**Screening crystals of three elements for a chosen maximum instantaneous d-shell moment**

Aim: find which of 11 crystals of three elements reaches a maximum instantaneous d-shell moment of 1.556 μB, give or take 0.060 μB. Method PBEsol+DMFT, program w2dynamics, one crystal at a time. Structure relaxation was done earlier, with HSE06. The calculations assume a paramagnet at 600 K. Table of maximum lasting d-shell moment for the candidates, taken from earlier calculations:

| candidate | max. lasting moment of a d shell (μB) |
|---|---|
| SrNiO2 (Cmcm) | 1.795 |
| NbAlO4 (C2/m) | 0.000 |
| LiNbO3 (R3c) | 0.000 |
| LiVO3 (R-3) | 0.020 |
| ZrNiGe (half-Heusler) | 0.020 |
| MgVO3 (Cmcm) | 1.011 |
| BaNiO2 (Cmcm) | 1.793 |
| MnZnF6 (Fm-3m) | 2.969 |
| Mg2NiO3 (Immm) | 1.882 |
| CaNiO2 (Cmcm) | 1.788 |
| CoAs2O6 (P-31m) | 2.896 |

In earlier results for crystals of three elements, maximum lasting d-shell moments and maximum instantaneous d-shell moments mostly rise together, a larger maximum lasting d-shell moment with a larger maximum instantaneous d-shell moment. That guides which candidate I try. The first crystal I calculate is BaNiO2, with a maximum instantaneous d-shell moment of 1.875 μB. The result is too high. Next is MgVO3, with a maximum lasting d-shell moment of 1.011 μB, which is smaller. It gives 1.585 μB. This is the crystal I was looking for, and the search ends after two runs.